**Finding the share of Si replaced by Ge that gives CoNi2Si6 (Immm) the wanted lattice parameter c**

At which share of Si replaced by Ge does the lattice parameter c of CoNi2Si6 (Immm) reach 11.45 Å, within 0.03 Å? I answer this question with PBE calculations in VASP. The settings at which I am able to carry out runs are 0, 33.3, 50, 83.3 and 100 %.

I begin at 83.3 %, which gives 12.01 Å. Since the result lies above the target and one run says nothing about the direction, I add a run at 100 %, which gives 12.13 Å. A linear estimate based on the last two runs gives about 5 %. Since 0 % is the nearest setting available, I run it and find 11.47 Å. That is close enough to the target of 11.45 Å, and I stop after three runs.